# Finding the biaxial strain in the (0001) plane at which ZnS (P6_3mc) reaches a target band gap

Goal: find the biaxial strain in the (0001) plane that gives ZnS (P6_3mc) a band gap of 3.80 eV, to within 0.02 eV. Method: GLLB-SC in GPAW. The structures used here come from an earlier relaxation with PBEsol. The available settings are 0, +1.2, +2.4 and +3.6 %. No other values can be run.

The search begins at +2.4 %, where the value is 3.48 eV. The value is too low. We do not yet know the direction, so we try 0 %. This gives 3.79 eV. The tolerance is met, and no further run is needed.